The aim of this search is an ionisation energy of 5.124 eV within 0.100 eV among 9 films that contain zirconium. The ionisation energy of each candidate was calculated individually with LDA in VASP 6.6.1. The structures used here are those obtained from an earlier relaxation with PBEsol.

The band gap of each candidate is known from earlier calculations and is listed below.

| candidate | crystal structure | film | band gap (eV) |
|---|---|---|---|
| ZrSiO4(001) | I4_1/a | 10.5 Å | 4.1 |
| ZrTiO4(100) | C2/m | 6.1 Å | 3.5 |
| BaCaZr2O6(100) | Imm2 | 11.7 Å | 3.8 |
| ZrSeO(001) | P2_13 | 11.6 Å | 1.4 |
| ZrO2(100) | P4_2/nmc | 5.4 Å | 2.5 |
| ZrInAgTe3(010) | P2_1/m | 8.2 Å | 0.7 |
| Ba2ZrO4(001) | I4/mmm | 20.2 Å | 2.9 |
| ZrHfO4(010) | Pc | 15.7 Å | 3.6 |
| ZrSiC2(11-20) | R3m | 8.2 Å | 0.7 |

I picked the next candidate using a trend seen in earlier results for films that contain zirconium, where those with a larger band gap mostly also have a higher ionisation energy.

For the first candidate, ZrSeO(001), the calculation gives 4.742 eV. Since the result falls short of the target, the next candidate has a larger band gap. I took ZrO2(100) (2.5 eV) and obtained 5.059 eV. This crystal is therefore the one I was looking for.